## Tuning the distance to the site's neighbours of BaPt (NiAs type) by share of Pt replaced by Al

The target is a distance to the site's neighbours of 2.456 Å for BaPt (NiAs type), with a tolerance of 0.003 Å. We vary the share of Pt replaced by Al and compute each setting with MACE-MPA-0 in MACE 0.3.16. The setup permits runs at 0, 6.25, 12.5 and 25 %. No intermediate or further settings enter the calculation.

At 6.25 %, the first calculation yields 2.476 Å. We are above the target and do not yet know the direction, so we probe 0 %. The result is 2.768 Å. The last step goes the wrong way, so we move to 25 %, on the other side. It gives 2.449 Å. Since the results at 6.25 % and 25 % bracket the target, we choose 12.5 %, which lies in between, and obtain 2.457 Å. With this result inside the tolerance around the target of 2.456 Å, the search concludes after four runs.